# Search among films with (11-20) faces for a target electron affinity

Objective: an electron affinity of 4.504 eV ± 0.060 eV among 11 films with (11-20) faces. Method: PBEsol in VASP, one candidate per run. Structures used here come from an earlier relaxation with PBE.

Table of band gaps for all candidates, taken from earlier calculations:

```
candidate        crystal structure                    film  band gap (eV)
Ge(11-20)                 P6_3/mmc         8.1 Å, H-capped            1.3
SiGeSn2(11-20)                P3m1         8.6 Å, H-capped            0.9
Si2GeSn(11-20)                 R3m         4.1 Å, H-capped            1.9
BN(11-20)                 wurtzite                   8.9 Å            3.8
CdHgTeSe(11-20)                  –  9 Å, Te at the surface            1.1
AlInSbAs(11-20)               P3m1                  19.7 Å            0.4
PtTeSe(11-20)                 P3m1                   3.9 Å            0.5
LuF3(11-20)                  P-3m1                   3.9 Å            7.4
ScZnInO4(11-20)                R3m                   8.6 Å            1.7
ScInO3(11-20)                  R3c                  10.9 Å            1.9
TiSiC2(11-20)               P6_3mc                   8.0 Å            0.9
```

In earlier results for films with (11-20) faces, band gaps and electron affinities mostly moved in opposite directions: a larger band gap, a smaller electron affinity. This trend guides the selection here.

The first candidate is Ge(11-20). Its electron affinity comes out as 3.373 eV.

Too low. Moving to a smaller band gap, PtTeSe(11-20) (0.5 eV) is calculated and yields 4.223 eV.

Below target. The next candidate, AlInSbAs(11-20), has a smaller band gap of 0.4 eV and returns 4.464 eV.

This crystal meets the target, and no further candidates need to be checked.